This workflow looks for the strain along [001] under uniaxial stress that brings the volume per atom of ZrHfO4 (P-4m2) to 11.57 Å³, allowing a deviation of 0.01 Å³, and answers the question with SevenNet-0 calculations in SevenNet. The available settings are 0, +0.8, +1.6 and +2.4 %, and runs at any other setting are not possible.

Starting at 0 %, the workflow obtains 11.49 Å³. The latest result is too low. The next setting is taken from the side indicated by the fact that stretching a crystal usually gives it more volume, so the search proceeds to +0.8 %, where the value is 11.57 Å³. The result is within the tolerance, so the workflow accepts it and stops the search.